Here we search 14 point defects in crystals that contain titanium for one with a substitution energy of 7.6 eV, accepting a deviation of 0.2 eV. The calculations, made one candidate at a time, use PBE in VASP. The following table gives the change in volume per atom for every candidate. These values were obtained in earlier calculations.

```
candidate,crystal structure,defect,change in volume (%)
Ti2RuRe,Heusler,"Cr-doped, cell of 32 atoms",-0.03
TiTaNbAl9,Fmm2,"Cd-doped, cell of 36 atoms",1.15
Ba2TiSnO6,Fm-3m,"In-doped, cell of 40 atoms",1.16
ZrTi2N3,Immm,"Bi-doped, cell of 30 atoms",4.63
TiNbCo4,F-43m,"W-doped, cell of 24 atoms",-0.68
TiSi4C5,R3m,"P-doped, cell of 40 atoms",3.08
BaTiO3,P4mm,"F-doped, −2.4% biaxial strain in the (001) plane, cell of 30 atoms",-5.25
ZrTi2H3,Ama2,"V-doped, cell of 24 atoms",-2.93
ZrTiN2,R-3m,"W-doped, cell of 28 atoms",0.12
TiWPC,P-6m2,"O-doped, cell of 32 atoms",-1.66
KNaTiF6,F-43m,"Rb-doped, cell of 36 atoms",0.98
Cs2TiPS,Pmmm,"Ge-doped, cell of 25 atoms",1.05
TiCrO4,Cmmm,"Sb-doped, cell of 24 atoms",2.01
TiSnO4,I-4m2,"Sb-doped, cell of 30 atoms",0.05
```

It helps to know a trend seen in earlier results for point defects in crystals that contain titanium: a larger change in volume per atom usually comes with a higher substitution energy. We rely on this trend when picking candidates.

A first calculation is made for Rb-doped KNaTiF6. The result is 0.0 eV. The result lies below the target. We therefore turn to Bi-doped ZrTi2N3, which has a larger change in volume per atom of 4.63 %, and obtain 7.7 eV. Since the value lies within the tolerance, this is the crystal we set out to find. In total the search required two runs.